We want the pressure at which Al2Co (P-3m1) has a density of 4.78 g/cm³, to within 0.01 g/cm³, and we find it with MACE-MPA-0 calculations in MACE. Only 0, 2, 4 and 8 GPa are available as settings for the runs.

The search opens at 0 GPa, with a result of 4.62 g/cm³. The value so far is too low. Since pressure raises the density, the next setting to try is 4 GPa, which gives 4.77 g/cm³. That is within the tolerance, so the search ends here after two runs.